At which share of P replaced by S does the lattice parameter b of TaWMo2P4 (Amm2) reach 6.4100 Å, within 0.0020 Å? We answer this with MACE-MPA-0 calculations in MACE. Calculations are available only at 0, 8.33, 12.5 and 25 %.

The first run, at 8.33 %, gives 6.4060 Å. This is too low, and one run does not show which direction raises it. A second run at 0 % gives 6.3974 Å. A linear estimate from the last two points places the target near 12.2 %. We run the closest setting, 12.5 %, and obtain 6.4104 Å. This meets the target: at 12.5 %, the result is 6.4104 Å, after three runs.